**Target band gap in crystals that contain magnesium**

Among 12 crystals that contain magnesium, the target is a band gap of 2.230 eV to within 0.100 eV. Calculations use PBEsol in Quantum ESPRESSO 7.5 and treat one candidate at a time. The candidates and their mean nearest-neighbour distances, as obtained in earlier calculations, are as follows.

| candidate | mean nearest-neighbour distance (Å) |
|---|---|
| Mg5ZnSe6 (Cmmm) | 2.69 |
| Mg3BiH3 (Pm-3m) | 2.64 |
| MgZn3Te4 (P-43m) | 2.66 |
| MgCu2SiO4 (P-3m1) | 1.84 |
| MgGa5 (P-6m2) | 2.82 |
| MgZnSiO4 (I2_12_12_1) | 1.74 |
| Mg3GaAs (Pm-3m) | 2.69 |
| MgHg3Se2S2 (R3m) | 2.56 |
| MgGeP2 (P-4m2) | 2.39 |
| MgZn3O4 (Cmc2_1) | 1.97 |
| Ba2MgB2O6 (R-3m) | 1.70 |
| MgCo2S4 (spinel) | 2.27 |

For crystals that contain magnesium, earlier results indicate that the band gap is mostly smaller where the mean nearest-neighbour distance is larger. The choice of candidates follows this trend. We start with MgCu2SiO4: 0.000 eV. Below target, so the search moves to Ba2MgB2O6, with a smaller mean nearest-neighbour distance (1.70 Å), and obtains 4.794 eV. A linear estimate from the last two results points to a mean nearest-neighbour distance near 1.77 Å. The closest remaining candidate is MgZnSiO4, at 1.74 Å, with 3.413 eV. No untried candidate has a mean nearest-neighbour distance between 1.74 Å and 1.84 Å, the range that the results and the search rule point to. The search therefore ends without a result after three runs. The closest computed value was MgZnSiO4's, 3.413 eV.